Goal: find the pressure at which the change in volume per atom of SrCuO2 (Cmcm) is −8.79 %, give or take 0.50 %. The calculations are done with PBEsol in VASP 6.6.1. Only a fixed set of settings is available for runs, namely 5, 10, 15 and 20 GPa.

At 5 GPa, the first calculation gives −4.94 %.

With the first run at one end of the range and its value too high, the remaining choices all lie on one side. Running 10 GPa gives −8.88 %. This falls inside the tolerance, so the search is finished.